Finding the thickness of a film with (101) faces that gives ZnGa2S4 (I-42m) a chosen electron affinity

For ZnGa2S4 (I-42m), the thickness of a film with (101) faces is varied until the electron affinity reaches 4.164 eV within 0.010 eV, with each run calculated by r2SCAN in VASP 6.6.1. The choice is limited to 4.7, 9.3, 14 and 18.6 Å, because runs were possible only at these settings.

Starting at 18.6 Å gives a value of 4.230 eV. With the first run at the limit of the range and its value too high, only the settings on the far side were left to try. 9.3 Å came next and gave 4.047 eV. Since the results at 9.3 Å and 18.6 Å are on opposite sides of the target, 14 Å is tried next and gives 4.160 eV. This meets the target within the tolerance, which ended the search.